Locating a desired band gap among crystals of three elements

We sought, among 14 crystals of three elements, one with a band gap of 0.8 eV, within 0.2 eV. The band gap was calculated for one candidate at a time, using PBEsol in GPAW. Each structure had been relaxed with PBE before the present calculations.

The table below lists the known mean atomic mass of each candidate.

```
candidate	mean atomic mass (u)
VCrO4 (Cmmm)	28
Mg3ZnO4 (R-3m)	25
NaSbO3 (R-3)	39
Ca2TeO (R-3m)	56
SiSnC2 (R3m)	43
ZrSi2O6 (C2)	27
SiGeO4 (C222_1)	27
SrMnS3 (P6_3mc)	48
GaIn10Pb (C2)	119
Pd5SnPb (R3m)	123
Ti2N2O (Cc)	28
MnCo2Pd (P4mm)	70
Al2Ni3Ag3 (Pmm2)	69
GeC2O6 (C222)	21
```

Guided by earlier results for crystals of three elements, candidates were chosen on the basis that a higher mean atomic mass mostly goes with a smaller band gap among them.

With MnCo2Pd as the first candidate, the band gap is 0.0 eV. With the value below the target, we turned to Ca2TeO, whose mean atomic mass is lower at 56 u, giving 0.5 eV. Assuming a linear relation between the last two points, the target corresponds to a mean atomic mass of roughly 48 u. Among the candidates left, SrMnS3 is closest at 48 u, and it yields 0.0 eV. Against the expected trend, SrMnS3 moved the result further from the target. Since the mean atomic mass does not account for everything, we continued. Next, NaSbO3 was chosen for its lower mean atomic mass of 39 u, since the previous value was too low. It yields 2.6 eV. From the last two results, a straight line meets the target at a mean atomic mass of roughly 45 u. Among those left, SiSnC2 is nearest with 43 u, and its result is 0.9 eV. The search among crystals stopped here, with the sought crystal identified after five runs.